Using GPAW 26.7.0 at the LDA level, I search for the biaxial strain in its plane that brings the mean nearest-neighbour distance of MoSe2 (single layer) to 2.494 Å, with a tolerance of 0.001 Å. Only the settings -2, -1, 0, +1 and +2 % could be computed, so the answer has to be chosen from among them.

I start at 0 % and obtain 2.498 Å.

At this point my result was too high. It is known that stretching a crystal usually moves its atoms apart, so the next setting I chose was -2 %, and it yielded 2.487 Å.

The last two runs, joined by a straight line, put the target at roughly -0.7 %. At -1 %, the nearest available setting, I find 2.492 Å.

Neither -1 % nor 0 % reaches 2.494 Å within the tolerance, although these neighbouring settings enclose it. I therefore report -1 %, whose result of 2.492 Å is the closest. From a linear interpolation between the two results, the target would be met at about -0.7 %.